At what strain along [0001] under uniaxial stress does the mean nearest-neighbour distance of Ti2CN (P-3m1) reach 2.1462 Å, to within 0.0006 Å? We answer this with calculations using PBE in Quantum ESPRESSO. We are restricted to the settings 0, +0.75, +1.5 and +2.25 %, and no other runs can be performed.

We begin at +2.25 % and obtain 2.1582 Å. So far the value is too high. Since stretching a crystal usually moves its atoms apart, the next setting should lie on the side that corrects this, and we therefore try +1.5 %, which gives 2.1542 Å. If the last two results are joined by a straight line, the target falls at about 0.00 %. We calculate at 0 %, the available setting nearest to it, and get 2.1466 Å. Since this is close enough to the target of 2.1462 Å, no further runs are needed.